For YBi2BrO4 (P4/mmm), we look for the share of Bi replaced by Sb that gives a band gap of 1.81 eV (within 0.03 eV). Calculations with r2SCAN in the unnamed plane-wave code will tell us. We can only run the calculation at a fixed set of settings. These are 0, 25, 50, 75 and 100 %.

First try: 100 %. This gives 1.11 eV. We started at the extreme setting. The value was too low. So we can only move in one direction, and 50 % comes next. It gives 1.41 eV. The last step went the right way, but not far enough. So we go further, to 25 %. It gives 1.52 eV. The value improved but has not reached the target. We push on to 0 %. This gives 1.81 eV. This is within the tolerance, and the search ends. In total we made four runs.